Which pressure gives SiGeO4 (P321) the wanted density

Which pressure puts the density of SiGeO4 (P321) at 3.049 g/cm³, allowing 0.020 g/cm³ either way? Runs with r2SCAN in VASP provide the answer. Runs were possible at a fixed set of values, namely 0, 3, 6 and 9 GPa.

The search begins at 0 GPa, which gives 2.727 g/cm³. The result is too low. Basic physics says that pressure raises the density. This makes 3 GPa the sensible next setting. It returns 2.917 g/cm³. A straight line through the last two runs reaches the target at about 5.1 GPa. The nearest available setting is 6 GPa, which gives 3.059 g/cm³. This meets the target closely enough, and the search ends.